This brief records a search among 11 crystals that contain aluminium for a band gap of 0.71 eV (tolerance 0.10 eV). Each candidate is calculated in turn with CP2K at the PBE+D3 level. The geometries were not optimised in these runs but taken from relaxations performed with PBEsol.

The candidates and their mean atomic mass, which is already known, are given below.

```
candidate	mean atomic mass (u)
ZnAlAuO4 (R3m)	50.5
AlGa2N3 (Cmc2_1)	34.7
LaAl2BiO6 (R3)	49.8
AlGaIn2Se6 (R3)	80.0
Al3BN4 (P-43m)	18.5
La4AlGa3O12 (R-3)	49.2
AlGaIn2As4 (Cm)	78.3
LiAlPI (P6_3mc)	47.9
Mg2AlTlCl8 (Cmmm)	47.0
AlGa2As3 (P3m1)	65.2
AlGaIn4N6 (Pm)	53.3
```

In earlier results for crystals that contain aluminium, the mean atomic mass and the band gap mostly move in opposite directions, so that a higher mean atomic mass tends to accompany a smaller band gap. This informs the choice of candidate. The first candidate is Al3BN4, with a band gap of 3.36 eV. Since the value exceeds the target, the next candidate has a higher mean atomic mass. This is Mg2AlTlCl8 (47.0 u), which yields 3.22 eV. The result is too high, so a crystal with a higher mean atomic mass is taken next: AlGaIn2As4, with a mean atomic mass of 78.3 u. It gives 0.15 eV. Since the value falls short of the target, the next candidate has a lower mean atomic mass. This is AlGa2As3 (65.2 u), which yields 0.70 eV. With this result inside the tolerance, the crystal is identified and the search stops.